The task is to find the share of Sn replaced by Ga at which the density of states near the Fermi level of SiSn (Cm) reaches 0.11 states/eV per atom, within 0.01 states/eV per atom. We answer this with PBEsol calculations in the unnamed code. In this workflow the setting can take the values 0, 6.25, 12.5 and 25 % and nothing in between.

Our first setting is 25 %. The result is 0.23 states/eV per atom. The first run used the setting at one end of the available range, and its result was too high. That leaves only the settings on one side, so the workflow moves on to 6.25 %, which gives 0.13 states/eV per atom. The linear estimate from the last two runs is about 2.5 %, so the next run is at 0 %, the nearest available setting. It gives 0.11 states/eV per atom. This meets the target within the tolerance, and the search is complete after three runs.